Using PBE in VASP, we calculated the volume per atom for one candidate at a time in order to find which of 13 crystals that contain tellurium reaches 30.2 Å³ within 0.6 Å³. The mean atomic mass of every candidate is known in advance and is given in the following table.

```
candidate,structure,mean atomic mass (u)
As3Te,P6/mmm,88.1
CdTe6,P6/mmm,125.4
TiSn2Te4,P4/mmm,113.7
Ti2TeS,Pmma,63.8
Bi2Te3,R-3m,160.2
Be3Te,P-6m2,38.7
BiTe2,I4_1/amd,154.7
ZrIn2Te2,P-3m1,115.2
Be3Te2Se,R3m,60.2
BiTe3,P-3m1,147.9
MgBe2Te2O,P4/mmm,52.3
Mg2ZnTeS2,Cmmm,51.0
Cd3TeSe2,P3m1,103.8
```

For crystals that contain tellurium, previous calculations indicate that those with a higher mean atomic mass mostly also have a larger volume per atom, and the next candidate was chosen on this basis.

The first candidate, Be3Te2Se, gave a volume per atom of 23.1 Å³.

Since the value was too low, Cd3TeSe2 was calculated next, its mean atomic mass of 103.8 u being higher. The result was 31.9 Å³.

Joining the last two results by a straight line gives a mean atomic mass of approximately 95.4 u for the target. The candidate nearest to this, As3Te (88.1 u), returned 30.6 Å³.

As3Te, at 30.6 Å³, fulfils the criterion, and the search concluded after three runs.